## Setting the volume per atom of AlFe2Sn (Heusler) by varying the biaxial strain in the (001) plane

We determine the biaxial strain in the (001) plane at which AlFe2Sn (Heusler) has a volume per atom of 12.692 Å³. The tolerance is 0.030 Å³. Calculations use PBEsol as implemented in the unnamed plane-wave code. Calculations are available only at -2, -1, 0, +1 and +2 %.

At 0 %, the first calculation yields 12.965 Å³. The result to date is too high. The next step follows from the fact that stretching a crystal usually gives it more volume. Setting −2 % gives 12.702 Å³. This agrees with the target within the tolerance, and the search ends.